So, for Zr2Al (I4/mcm): which biaxial strain in the (001) plane brings its volume per atom to 20.295 Å³, to within 0.020 Å³? We'll work it out with PBEsol, using VASP 6.6.1. We can only run it at -0.8, 0, +0.8 and +1.6 %, so those are the settings to pick from.

Starting at 0 %, we get 20.407 Å³.

The value so far is too high, and we know that stretching a crystal usually gives it more volume. That points us to −0.8 %, which gives 20.296 Å³. That lands inside the tolerance around the target of 20.295 Å³, so we stop.